We want the biaxial strain in the (0001) plane at which the minimum direct gap of GaN (wurtzite) comes to 1.94 eV, give or take 0.01 eV. Calculations with PBEsol+D3(BJ) in SIESTA 5.4.2 should tell us. The settings available for runs are -0.5, 0, +0.5 and +1 %, and only those.

The first run, at 0 %, gives 1.96 eV. Since the result is too high and a single run gives no direction, we add a run at +0.5 %, which gives 1.94 eV. That result is within the tolerance, which wraps up the search after two runs.